### Volume per atom of PtSi (Pnma) as a function of strain along [100] under uniaxial stress

Target: a volume per atom of 14.91 Å³ ± 0.01 Å³ for PtSi (Pnma), by adjusting the strain along [100] under uniaxial stress. Calculations: PET-OMAD-S, UPET. Settings available for runs: 0, +1, +2 and +3 %. Intermediate values are not covered.

At 0 %, the calculation gives 14.87 Å³. So far the result is too low. It is known that stretching a crystal usually gives it more volume, so +2 % is the next setting to try. It gives 14.95 Å³.

A linear estimate from the last two points puts the target near +1.0 %. We run at +1 %, the closest setting, and get 14.91 Å³. This is within the tolerance, so the search ends.